# Searching crystals of space group I2_12_12_1 for a wanted lattice parameter b

We look among 14 crystals of space group I2_12_12_1 for one with a lattice parameter b of 5.7312 Å, within 0.0300 Å. Each candidate is calculated separately with PBE in VASP. As a guide we use the mean atomic mass, known for all candidates and listed below.

| candidate | mean atomic mass (u) |
|---|---|
| GaCuPCl | 50 |
| AlGa3As2P2 | 56 |
| GaInSbAs | 95 |
| GaCuAsCl | 61 |
| GaAuSeS | 94 |
| InCuSeS | 72 |
| AlGaSbAs | 73 |
| AlGaPN | 35 |
| ZnSiAsP | 50 |
| GaCuSeS | 61 |
| AlInAsP | 62 |
| AlGa3Sb2P2 | 68 |
| InAgAsCl | 83 |
| ZnSnTeC | 81 |

Previous results for crystals of space group I2_12_12_1 indicate that the lattice parameter b is mostly larger when the mean atomic mass is higher. That helps us choose among the candidates. For GaInSbAs, the first crystal we calculate, the lattice parameter b is 6.2074 Å. The value exceeds the target, so InCuSeS, with a lower mean atomic mass of 72 u, comes next and gives 5.7202 Å. This crystal matches the target of 5.7312 Å, and the search ends after two runs.